Shear modulus among crystals of space group Imm2 that contain germanium

Search among 11 crystals of space group Imm2 that contain germanium for a shear modulus of 40.54 GPa, within 2.00 GPa. Each shear modulus is calculated separately, with MACE-MPA-0 in MACE.

Each candidate has a known mean nearest-neighbour distance from earlier work. The values are these:

<table>
<tr><th>candidate</th><th>mean nearest-neighbour distance (Å)</th></tr>
<tr><td>SiGe5Sn4</td><td>2.57</td></tr>
<tr><td>Si2Ge3Sn</td><td>2.45</td></tr>
<tr><td>Ge5Sn3C2</td><td>2.32</td></tr>
<tr><td>Ge2N2O</td><td>1.81</td></tr>
<tr><td>Si4GeSnC4</td><td>1.99</td></tr>
<tr><td>SiGeSn2O8</td><td>1.87</td></tr>
<tr><td>CoNi2SiGe5</td><td>2.43</td></tr>
<tr><td>Si6GeSn2C7</td><td>1.99</td></tr>
<tr><td>Ge9Sn</td><td>2.49</td></tr>
<tr><td>Hf2GeC</td><td>2.32</td></tr>
<tr><td>CoNi2Si3Ge3</td><td>2.40</td></tr>
</table>

For crystals of space group Imm2 that contain germanium, a larger mean nearest-neighbour distance mostly goes with a lower shear modulus. We use this to pick the next candidate.

1. The first candidate is Hf2GeC. Its shear modulus comes out at 56.33 GPa.
2. Too high. Next comes a crystal with a larger mean nearest-neighbour distance, Ge9Sn (2.49 Å). Result: 35.60 GPa.
3. A straight line through the last two results puts the target at a mean nearest-neighbour distance of about 2.45 Å. Of the candidates left, Si2Ge3Sn comes nearest, at 2.45 Å. It gives 30.58 GPa.
4. With Si2Ge3Sn the result got worse, not better. So the mean nearest-neighbour distance is not the whole story. The search continues. Since the result is too low, the next candidate has a smaller mean nearest-neighbour distance. This is CoNi2Si3Ge3, with 2.40 Å. Its result: 43.47 GPa.
5. Linear estimate from the last two results: a mean nearest-neighbour distance of about 2.41 Å. The nearest remaining candidate is CoNi2SiGe5 (2.43 Å). Result: 40.64 GPa.

That is close enough to 40.54 GPa. This crystal is the answer.